# Which of the crystals of space group I-4m2 has the wanted minimum direct gap

There are 13 crystals of space group I-4m2 to choose from. We want one whose minimum direct gap is 3.220 eV, to within 0.100 eV. The minimum direct gap is calculated for each candidate in turn, with the unnamed code at the PBEsol level. Earlier calculations cover the formation energy of each candidate. The values are collected in this table.

```
candidate	formation energy (eV/atom)
TaSbO4	-2.1137
Al2In3P5	-0.3405
Al2In3Sb5	-0.0764
Al2In3N5	-0.5155
Mg2Zn3SeS4	-1.0059
Al2In3As5	-0.2757
AlIn4As3P2	-0.2397
LaTaSiGeO8	-2.6368
Li2MgZrO4	-2.7741
MgZn4S5	-0.9411
AlGa4P5	-0.4404
MgZn4Te5	-0.4758
ZnCd4Te4Se	-0.4094
```

Earlier results for crystals of space group I-4m2 show a trend. Those with a higher formation energy mostly have a smaller minimum direct gap. We use this to guide the choice.

Candidate 1 is AlIn4As3P2. It gives 0.370 eV. Below target. The next choice is LaTaSiGeO8, with a lower formation energy of -2.6368 eV/atom. Its result is 3.232 eV. This is the crystal the search was after. It took two runs to find it.